# Ba3ZrTi2O9 (P4/mmm): solving for the biaxial strain in the (100) plane at a wanted volume per atom

The aim is the biaxial strain in the (100) plane at which Ba3ZrTi2O9 (P4/mmm) has a volume per atom of 14.2 Å³ (tolerance 0.1 Å³). Runs were done with SevenNet-0 in SevenNet. The setting can only take the values -3, -1.5, 0, +1.5 and +3 %.

I began at 0 % and got 13.9 Å³.

The value so far is too low. Since stretching a crystal usually gives it more volume, the next setting to try is +3 %, which gives 14.5 Å³.

Fitting a line through the last two results puts the target near +1.5 %. I ran the nearest setting, +1.5 %: 14.2 Å³.

So +1.5 % is the answer, giving 14.2 Å³ against a target of 14.2 Å³, after three runs.

Below is the complete record of runs, in chronological order.

| strain (%) | volume per atom (Å³) |
|---|---|
| 0 | 13.9 |
| 3 | 14.5 |
| 1.5 | 14.2 |